Calculations with r2SCAN+D3(BJ) in GPAW are used to find a pressure for B6PN5 (P-6m2). At that setting, the lattice parameter c should equal 19.1778 Å within 0.1000 Å. Only the settings 0, 2, 4 and 8 GPa can be computed. Values between them are not available.

We begin at 0 GPa. The result is 20.1254 Å.

So far the result is too high. It is known that pressure usually shortens the lattice parameters. The search therefore moves to 4 GPa. The value there is 18.6589 Å.

On a linear estimate, the target lies at about 2.6 GPa. The nearest setting we can use is 2 GPa. There the value is 19.2462 Å.

This lies within the tolerance of the target, so the search ends.